We want the biaxial strain in the (001) plane at which SnO2 (rutile) has a minimum direct gap of 1.335 eV, to within 0.020 eV. The runs use r2SCAN+D3(BJ) in GPAW. Before these calculations, the structures had been relaxed with PBEsol. The available settings are 0, +1.5, +3 and +4.5 %. There are no runs at any other setting.

Starting point: +1.5 %, which gives 1.563 eV. That is too high, and one run does not tell us which way to go. So a second run at 0 %: it gives 1.705 eV. Draw a straight line through the last two points: it hits the target near +3.9 %. We take +4.5 %, the closest setting, and get 1.341 eV. That meets the target of 1.335 eV within the tolerance, which ends the search.